# Selecting from sheets that contain chlorine by ionisation energy

The task is to find, among 11 sheets that contain chlorine, a crystal whose ionisation energy is 8.32 eV, to within 0.09 eV. Each candidate is calculated in turn with r2SCAN+D3(BJ) in VASP 6.6.1. We begin with what is already known. Earlier calculations provide the band gap for every candidate, and these values are collected here.

| candidate | form | band gap (eV) |
|---|---|---|
| ZnCdBr2Cl2 | single layer | 4.2 |
| VClO | 2 layers | 0.2 |
| GaTeCl | single layer | 2.7 |
| BeCl2 | 2 layers | 6.5 |
| ZrNCl | single layer | 2.2 |
| Bi2BrClO2 | single layer | 3.0 |
| MgCd2Cl6 | single layer | 4.9 |
| InSb2S4Cl | single layer | 1.9 |
| YCl3 | 2 layers | 5.4 |
| CdCl2 | parallel, Cl over Cl | 4.5 |
| ScCl3 | single layer | 4.4 |

Earlier results for sheets that contain chlorine show that those with a larger band gap mostly have a higher ionisation energy, and this guides the choice of candidates.

For the first candidate, YCl3, the ionisation energy is 8.65 eV.

Too high. MgCd2Cl6, with a smaller band gap of 4.9 eV, comes next. It yields 8.35 eV.

With this result the search ends: this crystal is the one that was looked for.